Calculations with PET-MAD-S 1.6+D3(BJ), carried out in UPET, are used to find the biaxial strain in the (0001) plane that brings the volume per atom of GaBP2 (R3m) to 15.670 Å³, within 0.050 Å³. Calculations are available only at the following settings: 0, +1, +2 and +3 %.

The search begins at 0 %, with a result of 15.516 Å³.

Given that stretching a crystal usually gives it more volume, and that the present result is too low, the search continues with +1 %. The value there is 15.767 Å³.

Settings 0 % and +1 % sit next to each other, and their results enclose 15.670 Å³ without either falling within the tolerance. Closest is +1 %, giving 15.767 Å³. A linear estimate puts the target at about +0.6 %.